Tuning the minimum direct gap of Li2O (antifluorite) by biaxial strain in the (110) plane

The question addressed here is what biaxial strain in the (110) plane gives Li2O (antifluorite) a minimum direct gap of 6.772 eV, allowing a deviation of 0.020 eV. It is answered by calculations with HSE06 in the unnamed code. The geometries were taken from an earlier relaxation performed with r2SCAN. The setting may take the values 0, +0.8, +1.6 and +2.4 % and no others.

A first calculation at 0 % gives a value of 7.161 eV.
The value from the first run, taken at an end of the range, was too high. Since the search cannot go further in that direction, it proceeds to +0.8 %, where the value is 7.037 eV.
A straight line through the last two runs reaches the target at about +2.51 %. The nearest available setting, +2.4 %, gives 6.785 eV.
This value meets the target within the tolerance, and the search is therefore complete.

The following table gives all runs described above, in the order in which they were made.

```
strain (%)  minimum direct gap (eV)
0                             7.161
0.8                           7.037
2.4                           6.785
```